For Si2GeN4 (Imma), we look for the strain along [100] under uniaxial stress giving a band gap of 1.72 eV, accepting results within 0.01 eV. The calculations use PBE+D3 in SIESTA. The crystal structures were relaxed beforehand with PBEsol. Only the settings -1.2, 0, +1.2 and +2.4 % are available for runs in this workflow.

The search begins with a run at 0 %. The result is 1.83 eV. The result exceeds the target. To establish the direction, a further run is made at +1.2 %, returning 1.77 eV. A straight line through the last two runs reaches the target at about +2.2 %. The nearest available setting is +2.4 %, which gives 1.72 eV. This lies within the tolerance, so the search ends.